The biaxial strain in the (001) plane at which Co3PtSi3Ge (Pm) reaches a set density

The density of Co3PtSi3Ge (Pm) depends on the biaxial strain in the (001) plane. The aim is a value of 8.225 g/cm³, within 0.020 g/cm³. The runs use PBE in VASP. Calculations are available only at -1.2, 0, +1.2 and +2.4 %.

The first run is at 0 %. It gives 8.443 g/cm³.

A result that is too high calls for a change of setting. The change is chosen because stretching a crystal usually lowers its density. +2.4 % is taken next. It yields 8.231 g/cm³. The target of 8.225 g/cm³ is reached within the tolerance. The search ends after two runs.